# Adjustment of biaxial strain in the (0001) plane to reach a target minimum direct gap in WMoS4 (P-6m2)

To establish the biaxial strain in the (0001) plane that gives WMoS4 (P-6m2) a minimum direct gap of 1.80 eV, within 0.02 eV, a series of PBE+D3(BJ) calculations is run in VASP 6.6.1. Calculations are available only at -2, -1, 0, +1 and +2 %.

The search begins at 0 %, where the result is 1.55 eV. Since the result falls short of the target and the direction of the dependence is not yet known, a further run follows at -1 %. The result there is 1.67 eV. On a linear estimate from the last two points, the target would be met at about -2.1 %. A run at -2 %, the nearest setting available, gives 1.79 eV. The value is thus close enough to the target of 1.80 eV, and the search concludes.